A chosen mean nearest-neighbour distance sought among crystals of four elements

The question was which of 13 crystals of four elements has a mean nearest-neighbour distance of 2.5216 Å, within 0.0300 Å. The mean nearest-neighbour distance was calculated with r2SCAN+D3(BJ) in GPAW 26.7.0, for one candidate at a time.

Below, each candidate is given with its mean atomic mass, which was known in advance.

```
candidate           mean atomic mass (u)
Ga4SiGeSe2 (I-4)                      67
SrSbSe2F (P4/nmm)                     77
TeH3CCl3 (P2_1/c)                     31
GaInTeSe2 (P3m1)                      94
AlGaSbP (Pmm2)                        62
GaIn2Sb2As (P3m1)                    103
GaInBiAs (Pmm2)                      117
AgBiSCl2 (Cmcm)                       84
AlGaSbAs (Pmm2)                       73
Ga4In4Se7S (P3m1)                     83
InBPN (P-6m2)                         43
Al3InAs2P2 (P3m1)                     51
AlCd2AuSe4 (I-42m)                    96
```

In the search, use was made of earlier results for crystals of four elements, which show that a larger mean nearest-neighbour distance is mostly found together with a higher mean atomic mass. A value of 2.6297 Å was obtained for GaIn2Sb2As, the first candidate. The result exceeded the target, and GaInTeSe2, whose mean atomic mass was 94 u, was chosen for its lower mean atomic mass. It gave 2.7018 Å. For GaInTeSe2, the result went the wrong way, which shows that the mean atomic mass does not decide everything. The search was continued from there. To bring the result down, SrSbSe2F was taken next, as its mean atomic mass of 77 u is lower. It gave 2.5838 Å. A linear estimate from the last two results places the target at a mean atomic mass of about 68 u. The nearest remaining candidate is Ga4SiGeSe2, at 67 u, which gave 2.4301 Å. From a straight line through the last two results, a mean atomic mass of about 73 u would be needed. AlGaSbAs, with 73 u, is the closest of those left and gave 2.5168 Å. A value of 2.5168 Å was obtained for AlGaSbAs, which meets the target of 2.5216 Å. Five runs were needed in all.